For LaAu2 (P6/mmm), which thickness of a film with (10-11) faces gives a density of states near the Fermi level of 0.75 states/eV per atom, to within 0.01 states/eV per atom? Calculations with PBEsol, run in Quantum ESPRESSO, will tell us. The runs are restricted to 5.4, 8.1, 10.8 and 13.5 Å, and no other settings can be used.

Starting at 10.8 Å, we obtain 0.79 states/eV per atom. The value is too high. A second run, at 13.5 Å, is needed to see which direction helps, and it gives 0.82 states/eV per atom.

Moving this way made things worse, so the next run is at 8.1 Å, on the opposite side. It gives 0.75 states/eV per atom. The target of 0.75 states/eV per atom is met within the tolerance, and the search ends here.